Search over pressure for a target lattice parameter a in Al2CoCu (P4/mmm)

We have been determining, by calculation with PET-OMat-S in UPET, which pressure gives Al2CoCu (P4/mmm) a lattice parameter a of 2.845 Å to within 0.002 Å. Only the settings 0, 2.5, 5, 7.5 and 10 GPa were available for runs, and no values between them have been computed.

A first run at 0 GPa yielded 2.872 Å.

The value obtained so far was too high, and since pressure usually shortens the lattice parameters, the search moved to 5 GPa, which gave 2.845 Å. That is close enough to the target of 2.845 Å, and no further runs were needed.